The question addressed by these PBE calculations in VASP is at which biaxial strain in the (001) plane the density of Si2GeC (P-4m2) equals 3.93 g/cm³, within a tolerance of 0.01 g/cm³. Only the settings -2, -1, 0, +1 and +2 % were available for the runs.

At 0 %, the first calculation gives a value of 3.82 g/cm³.

At this point the result is too low. It is known that stretching a crystal usually lowers its density. This points the search toward -2 %, where the value is 3.92 g/cm³. That value is close enough to the target of 3.93 g/cm³, and no further runs are needed.